# On the change in volume per atom of tellurium-doped crystals and the choice of a crystal with a set value

Among 13 tellurium-doped crystals, a crystal with a change in volume per atom of 2.88 %, within 0.10 %, was sought by calculating the change in volume per atom of one candidate after another with PBE in Quantum ESPRESSO 7.5. For each candidate, the distance to the site's neighbours had already been calculated. These values are as follows.

| candidate | crystal structure | defect | mean distance to neighbours (Å) |
|---|---|---|---|
| KBr | R-3m | Te-doped, −2.4% biaxial strain in the (111) plane, cell of 32 atoms | 3.4490 |
| Y2Pt2BiSb | R3m | Te-doped, cell of 24 atoms | 2.9397 |
| In2SbAs | P4mm | Te-doped, cell of 32 atoms | 2.6561 |
| GaP | zinc blende | Te-doped, cell of 32 atoms | 2.6921 |
| Mo3PC2 | R32 | Te-doped, cell of 24 atoms | 2.5708 |
| BaCa2AsP | P4mm | Te-doped, cell of 30 atoms | 3.1069 |
| AlP | zinc blende | Te-doped, cell of 32 atoms | 2.7032 |
| Al2SbAs | R3m | Te-doped, cell of 28 atoms | 2.7365 |
| Al2PN | R3m | Te-doped, cell of 28 atoms | 2.5510 |
| RbI | rock salt | Te-doped, cell of 32 atoms | 3.7711 |
| AlAs | zinc blende | Te-doped, cell of 32 atoms | 2.7405 |
| Al2GaBP4 | Pm | Te-doped, cell of 32 atoms | 2.3153 |
| TlCl | rock salt | Te-doped, cell of 32 atoms | 3.3232 |

For tellurium-doped crystals, earlier calculations indicate that the change in volume per atom is mostly smaller where the distance to the site's neighbours is larger. The search made use of this.

The search begins with Te-doped TlCl, which gives 0.19 %. As the value is below the target, Te-doped AlP is chosen next for its smaller distance to the site's neighbours of 2.7032 Å, and it gives 1.80 %. Since the value falls short of the target, the next candidate is Te-doped Al2PN, whose distance to the site's neighbours is smaller at 2.5510 Å. Its result is 2.96 %. This crystal is therefore the one that was sought, and the search ended there.